We search 11 crystals with the spinel structure that contain oxygen for one with a volume per atom of 9.79 Å³, within 0.10 Å³, computing candidates one by one with SevenNet-l3i5 in SevenNet. The table below lists the mean atomic mass of each candidate, which is already known.

| candidate | mean atomic mass (u) |
|---|---|
| Mg2SiO4 | 20.10 |
| Ti2GeO4 | 33.19 |
| Ga2CoO4 | 37.48 |
| CdAl2O4 | 32.91 |
| Mg2PbO4 | 45.69 |
| Mg2SnO4 | 33.05 |
| CdRh2O4 | 54.60 |
| Mg2GeO4 | 26.46 |
| ZnAl2O4 | 26.19 |
| Ga2CuO4 | 38.14 |
| Li2WO4 | 37.39 |

Earlier results for crystals with the spinel structure that contain oxygen show that those with a higher mean atomic mass mostly have a larger volume per atom. This guides the choice of candidates. For Mg2SiO4, the first candidate, the result is 9.66 Å³. Too low. Moving to a higher mean atomic mass, we try Mg2GeO4 (26.46 u) and get 10.39 Å³. Too high. Moving to a lower mean atomic mass, we try ZnAl2O4 (26.19 u) and get 9.76 Å³. That matches the target of 9.79 Å³, and the search among crystals stops here.